For LiTeH (Pmc2_1), the biaxial strain in the (100) plane was sought at which the calculated volume per atom equals 22.477 Å³ within 0.030 Å³. All runs used PBEsol in VASP. At 0, +0.75, +1.5 and +2.25 %, and at no other setting, runs could be performed.

A value of 22.806 Å³ is obtained in the first run, at +2.25 %. It is known that stretching a crystal usually gives it more volume. With the current value too high, +1.5 % is chosen next and yields 22.631 Å³. Next, +0.75 % is chosen as the available setting nearest to +0.84 %, where a straight line through the last two results meets the target. It gives 22.471 Å³. This lies within the tolerance, so the search ends here.